For Be5Au (F-43m), the share of Be replaced by Si is sought that brings the density of states near the Fermi level to 0.274 states/eV per atom, within 0.006 states/eV per atom, using PBE calculations in VASP. Only the settings 0, 2.5, 5 and 20 % can be computed.

The first run, at 5 %, gives 0.174 states/eV per atom.

This is too low, and a single run does not show which way to go. A second run at 20 % gives 0.271 states/eV per atom.

The result lies close enough to 0.274 states/eV per atom, within the tolerance, and the search is complete.